Among 17 crystals of space group Pmm2, we look for one whose formation energy equals -1.8042 eV/atom within 0.0800 eV/atom. MACE calculates the formation energy at the MACE-MPA-0 level for one candidate at a time.

The table below lists the mean nearest-neighbour distance of each candidate from earlier calculations.

```
candidate     mean nearest-neighbour distance (Å)
ZrHf2TiN4                                  2.2216
Ca2SnPbO6                                  2.1107
ZrTiTa2Si4                                 2.6199
Cu3Ag3Sn2                                  2.7829
ScTaAlGa                                   2.8219
Re3Mo                                      2.7681
SiGe7                                      2.4428
BaCaNb2O6                                  2.1623
HfNb2VN4                                   2.1716
Li2Ag2BrCl3                                2.6671
Na2MgGeO4                                  2.0546
CrMo7N8                                    2.1276
Al8Co3Cu3Pt2                               2.5163
CaMgAsI                                    2.7334
FeCoNi6                                    2.4845
Hf3Ta                                      3.0472
TaNbP2                                     2.5106
```

Earlier results for crystals of space group Pmm2 show that a larger mean nearest-neighbour distance mostly goes with a higher formation energy. This guides the choice of the next candidate.

First, Cu3Ag3Sn2 yields 0.0624 eV/atom. The result exceeds the target. We move to a smaller mean nearest-neighbour distance and take BaCaNb2O6 (2.1623 Å), which yields -2.8582 eV/atom. A straight line through the last two results puts the target at a mean nearest-neighbour distance of about 2.3863 Å. The closest remaining candidate is SiGe7, at 2.4428 Å, and it gives 0.0036 eV/atom. Fitting a straight line to the last two points gives a mean nearest-neighbour distance of roughly 2.2656 Å. Of the remaining crystals, ZrHf2TiN4 comes closest at 2.2216 Å. It yields -1.7706 eV/atom. This crystal meets the target of -1.8042 eV/atom, so the search ends after four runs.